A search was made for the biaxial strain in the (0001) plane that brought the minimum direct gap of Mg8TeSe3S4 (P3m1) to 1.384 eV, within 0.007 eV, using calculations with PBE in VASP 6.6.1. No settings other than 0, +0.75, +1.5 and +2.25 % could be used for the runs.

At 0 %, the initial calculation yielded 1.286 eV. Since the first run already lay at an end of the range and fell below the target, the remaining choices lay on a single side. The search moved to +1.5 %, where the result was 1.368 eV. The direction of the last step was correct, but the target had not yet been reached. A run at +2.25 % gave 1.403 eV. The search therefore found no suitable setting. Of the two neighbouring settings +1.5 % and +2.25 %, whose results lay on either side of the target of 1.384 eV, +1.5 % was closer, with 1.368 eV. Linear interpolation gave an estimate of about +1.84 %.